We determine, through calculations with PBE in the unnamed code, the isotropic strain at which the band gap of LiCl (rock salt) equals 6.54 eV within 0.04 eV. Only the settings -3, -2.5, -2, -1.5, -1, -0.5, 0, +0.5, +1, +1.5, +2, +2.5 and +3 % were available for the calculations, and any answer must be drawn from them.

A first calculation at -1 % gives 6.43 eV. That value falls short of the target, but one run alone does not tell which way to move, so we add a run at 0 %, which gives 6.26 eV. Drawing a straight line through the last two results places the target near -1.65 %. The run at -1.5 %, the nearest possible setting, gives 6.52 eV. This lies within the tolerance, so the search ends here.